We search 12 crystals of three elements for a density of 6.761 g/cm³, within 0.200 g/cm³. One candidate is calculated at a time, with PW91 in GPAW.

The table lists the mean atomic mass of each candidate. These values are already known.

| candidate | mean atomic mass (u) |
|---|---|
| Ga4As3P (Pc) | 66.8 |
| NbSiC2 (P6_3mc) | 36.3 |
| SrAl2Si2 (P-3m1) | 39.6 |
| GaInO3 (R3c) | 46.5 |
| LiZn2Ni (Heusler) | 49.1 |
| Al3Co2Rh (P-3m1) | 50.3 |
| MgPtO2 (R-3m) | 62.8 |
| CaClF (P4/nmm) | 31.5 |
| MgAl2S4 (spinel) | 29.5 |
| CaMoO3 (cubic perovskite) | 36.8 |
| Lu2Ga8Pd (P4/mmm) | 92.2 |
| TiV2Si6 (C222) | 35.4 |

Earlier results for crystals of three elements show that those with a higher mean atomic mass mostly have a higher density. This guides the choice. First candidate: SrAl2Si2. Result: 2.878 g/cm³. This falls short. The next candidate, MgPtO2, has a higher mean atomic mass of 62.8 u. Its result is 8.958 g/cm³. A straight line through the last two results points to a mean atomic mass of about 54.4 u. So Al3Co2Rh, with 50.3 u, is next. This gives 6.755 g/cm³. This crystal is the match. The search took three runs.